For PbO (Pbcm), we look for the share of Pb replaced by Sr at which the mean nearest-neighbour distance equals 2.371 Å within a tolerance of 0.020 Å. The answer is found by running r2SCAN+rVV10 calculations in the unnamed plane-wave code at several settings. Calculations in this data set can be run only at 0, 25, 50, 75 and 100 %, and no intermediate settings are available.

The initial run is made at 25 % and gives 2.259 Å. The result is too low, but one run cannot show which way the setting should change, so the next calculation is done at 0 %. It gives 2.226 Å. The result moved in the wrong direction, so the next calculation is placed on the opposite side, at 75 %. It gives 2.452 Å. A straight line through the last two runs reaches the target at about 48 %. The nearest available setting is 50 %, and the run there gives 2.378 Å. The result falls within the tolerance around the target 2.371 Å, which ended the search after four runs.

The table below lists every run described above in the order in which it was carried out.

```
share replaced (%)  mean nearest-neighbour distance (Å)
25                                                2.259
0                                                 2.226
75                                                2.452
50                                                2.378
```